### Tuning the density of NiPt7 (P2/m) by changing the biaxial strain in the (001) plane

Using MEAM in LAMMPS, we will search for the biaxial strain in the (001) plane at which the density of NiPt7 (P2/m) comes to 20.40 g/cm³, allowing a deviation of 0.03 g/cm³. For this question, the allowed settings are -2, -1, 0, +1 and +2 %. A run at any other setting is not possible.

The first calculation, at 0 %, gives 20.26 g/cm³. So far the value is too low. Since stretching a crystal usually lowers its density, the next setting should lie on the side this points to, so we try -1 %. It gives 20.42 g/cm³.

That is within the tolerance of the target, so the search is finished. An interpolation between the runs suggests that exactly 20.40 g/cm³ lies at about -0.87 %.